Finding a crystal with a given elastic constant C11 among crystals of three elements

We seek a crystal among 10 crystals of three elements with an elastic constant C11 of 84.4 GPa, within 10.0 GPa. The elastic constant C11 is computed for one candidate at a time. The calculations use PET-OMat-S in UPET. Earlier calculations give the mean nearest-neighbour distance of each candidate. The table lists these values.

```
candidate              mean nearest-neighbour distance (Å)
TaFeRu2 (Heusler)                                   2.6740
TiCu4W (F-43m)                                      2.5510
AlInPt (half-Heusler)                               2.6963
Cr3Al4C6 (R-3m)                                     2.0027
AlCuIr (P3m1)                                       2.5524
GeSn2S3 (P-3m1)                                     2.8353
Zr2Nb3N5 (P-6m2)                                    2.2578
Ti2CrN3 (I4/mmm)                                    2.0656
Ga2CdS4 (spinel)                                    2.5011
In2SeN (R-3m)                                       2.5719
```

For crystals of three elements, mean nearest-neighbour distances and elastic constants C11 mostly move in opposite directions in earlier results. So a larger mean nearest-neighbour distance points to a lower elastic constant C11. The choice follows this rule.

AlInPt is calculated first. Its elastic constant C11 is 138.2 GPa. The value is too high. We choose GeSn2S3, whose mean nearest-neighbour distance is larger, at 2.8353 Å. It returns 90.7 GPa. This crystal fits. The search is complete after two runs.